Here 9 crystals that contain titanium are searched for a density of 3.6 g/cm³, within 0.1 g/cm³. PBE+D3(BJ) runs in VASP 6.6.1 take them one after another.

For all candidates, the mean atomic mass is available beforehand:

```
candidate,mean atomic mass (u)
Ti3WSe5S3 (Pm),68
TiSn2Te3Se3 (P3m1),101
TiPI (P3m1),69
HfTiSe4 (C2/m),90
TiSnSe2S2 (Cm),65
Ti3Se5S (P3m1),63
ZrTi3S8 (P2/m),41
Hf2Ti2BrN4Cl3 (Pm),58
TiPS3 (R-3),35
```

The choice rests on earlier results for crystals that contain titanium. There, the density is mostly higher where the mean atomic mass is higher.

A first run on Hf2Ti2BrN4Cl3 returns a density of 5.2 g/cm³.

Above target, so TiPS3 is chosen for its lower mean atomic mass of 35 u. It yields 3.2 g/cm³.

A straight line through the last two results puts the target at a mean atomic mass of about 40 u. Closest among those left is ZrTi3S8 (41 u), which gives 3.6 g/cm³.

Done in three runs: this crystal is the one that was looked for.